This search targets a volume per atom of 11.137 Å³, within 0.050 Å³, for ScN (rock salt), varying the biaxial strain in the (001) plane. All runs use LDA in CP2K. Calculations are available only at the following settings: -3, -1.5, 0, +1.5 and +3 %.

Run 1 is made at 0 % and gives 10.875 Å³. It is known that stretching a crystal usually gives it more volume. As the value was too low, the search moved to +3 %, and the result was 11.379 Å³. The linear estimate from the last two runs is about +1.6 %. The run is made at +1.5 %, the nearest available setting, and gives 11.125 Å³. The deviation from the target is within the tolerance. The search therefore ends.